## Target minimum direct gap in crystals of space group P3m1

We look for a minimum direct gap of 1.25 eV, within 0.04 eV, among 10 crystals of space group P3m1. Each candidate gets its own LDA calculation in CP2K 2026.2. The geometries used here were relaxed with PBEsol first.

Each candidate's mean atomic mass is already available. The table shows it:

```
candidate	mean atomic mass (u)
Al4GaInN6	31
ZnCd3Te4	114
ScAl4InN6	29
SiPbC2	65
ScAl2In3N6	44
ScGaInN3	45
AlIn2BN4	40
ZnCd3Se4	90
Al3Ga2InN6	35
ZnCd3S4	66
```

Earlier results for crystals of space group P3m1 show that a higher mean atomic mass mostly goes with a smaller minimum direct gap. This guides the choice among these candidates.

The search begins with ScAl2In3N6. The result is 0.84 eV. The result is below the target, so we pick a crystal with a lower mean atomic mass. This is ScAl4InN6, with 29 u. It yields 1.72 eV. Drawing a straight line through the last two points gives a mean atomic mass near 37 u. Al3Ga2InN6, at 35 u, is the nearest remaining choice. It yields 1.26 eV. This is within the tolerance. The search is complete.